### Identifying a crystal with a prescribed change in volume per atom among point defects in crystals that contain zirconium

We searched among 15 point defects in crystals that contain zirconium for one with a change in volume per atom of −1.90 %, within 0.20 %, calculating the change in volume per atom with r2SCAN+D3(BJ) in VASP for one candidate at a time.

For each candidate, the distance to the site's neighbours obtained in earlier calculations is given in the table below.

```
candidate    crystal structure                      defect  mean distance to neighbours (Å)
ZrTiSe4                   P2/m                      25% Bi                           3.0035
ZrHf2Te2Se4               P3m1   I-doped, cell of 36 atoms                           2.9696
ZrHf4S10                  C2/m                      10% As                           2.7045
ZrS2                 CdI2 type  Te-doped, cell of 27 atoms                           2.8856
ZrCl4                     P2/c  Se-doped, cell of 30 atoms                           2.5172
ZrSn2SeS5                 P3m1   P-doped, cell of 36 atoms                           2.6183
Zr2TeSe2S                 P3m1  Bi-doped, cell of 36 atoms                           2.9755
Zr3Te2                  I4/mmm   I-doped, cell of 25 atoms                           3.0029
ZrSnSe4                  P-3m1  Ga-doped, cell of 24 atoms                           2.6246
ZrHfTa2Se8                P2/m                    12.5% As                           2.6067
ZrTiSeS3                  P3m1  Hf-doped, cell of 24 atoms                           2.5208
ZrHfTe2Se2               P-3m1  Nb-doped, cell of 24 atoms                           2.8223
Zr2TiSe6                  C2/m  La-doped, cell of 27 atoms                           2.9100
ZrHfTeS3                  P3m1  Ta-doped, cell of 24 atoms                           2.5028
ZrHf2Se4S2                  Cm  Br-doped, cell of 27 atoms                           2.8128
```

For point defects in crystals that contain zirconium, a larger distance to the site's neighbours has mostly been found alongside a larger change in volume per atom in earlier results, which informed the order in which candidates were examined.

The first candidate, I-doped Zr3Te2, gives a change in volume per atom of 0.41 %. The value exceeds the target, and we therefore selected Nb-doped ZrHfTe2Se2, whose distance to the site's neighbours of 2.8223 Å is smaller. Its calculation gives −1.96 %. This crystal is therefore the one sought, and the search ended after two runs.